To see at which pressure InB5N6 (P-62m) attains a band gap of 2.46 eV, within 0.03 eV, we run a sequence of calculations with r2SCAN+D3(BJ) in VASP. It is worth stating the constraint explicitly: the only settings available for runs are 0, 2, 4 and 6 GPa.

The first calculation is done at 0 GPa. It gives 2.73 eV. With the first run at one end of the range and its value too high, there is only one direction left to search. 4 GPa comes next and yields 2.28 eV. From a linear estimate based on the last two runs, the target should lie near 2.4 GPa. The run at 2 GPa, as close as the settings allow, gives 2.47 eV. This is within the tolerance, and the search is complete after three runs.